The question is which share of Zn replaced by Mg brings the bulk modulus of ZnS (zinc blende) to 67.89 GPa, within 1.00 GPa. Each run uses PET-OMAD-S in UPET. Only the settings 0, 25, 50, 75 and 100 % are available for runs.

Run one: 50 %, with 64.96 GPa. One run cannot tell which way raises the value. A run at 25 % gives 70.29 GPa. No setting meets the target of 67.89 GPa. It lies between the results of the neighbouring settings 25 % and 50 %, but neither is within tolerance. The closest is 25 %, at 70.29 GPa. A straight line between the two results reaches the target at about 36 %.